Which of 11 crystals of space group C2/m has a minimum optical phonon frequency of 67.71 cm⁻¹, to within 4.00 cm⁻¹? We calculate the minimum optical phonon frequency with SevenNet-l3i5+D3(BJ) in SevenNet, one candidate at a time.

From earlier calculations, the candidates have these values of bulk modulus:

\begin{tabular}{lr}
\hline
candidate & bulk modulus (GPa) \\
\hline
Sb4Te3Se3 & 34.2 \\
Na3Ag2Cl5 & 35.3 \\
Na2HfZnO4 & 111.8 \\
In4GeO8 & 70.1 \\
NaLiAl2O4 & 145.8 \\
MgHfTiO5 & 155.9 \\
MgCdCl4 & 21.2 \\
Sc4InN5 & 202.8 \\
ScInN2 & 191.6 \\
LiBiCl4 & 13.9 \\
Cd3Bi2S2Cl8 & 31.7 \\
\hline
\end{tabular}

For crystals of space group C2/m, previous results suggest that the minimum optical phonon frequency is mostly higher where the bulk modulus is higher. The choice is guided by this.

We calculate LiBiCl4 first and obtain 61.34 cm⁻¹. That is too low, so next we take a crystal with a higher bulk modulus: MgCdCl4, whose bulk modulus is 21.2 GPa. It gives 68.33 cm⁻¹. The search is therefore over: this crystal meets the requirement.